The aim was to find the biaxial strain in the (001) plane at which the density of states near the Fermi level of La (fcc) reached 1.84 states/eV per atom within 0.01 states/eV per atom. This was determined from PBEsol calculations in the unnamed plane-wave code. The grid of settings comprised -2, -1, 0, +1 and +2 % only.

The initial setting was -2 %, giving 1.73 states/eV per atom. A value that was too low came from the first run, which used an extreme setting. The remaining settings all lay on one side, so -1 % was taken next, with a result of 1.75 states/eV per atom. The change was in the right direction but insufficient. Continuing to 0 % gave 1.78 states/eV per atom. A straight line through the last two runs reached the target at about +2.0 %. The nearest available setting was +2 %, which gave 1.83 states/eV per atom. This was within the tolerance, and the search ended.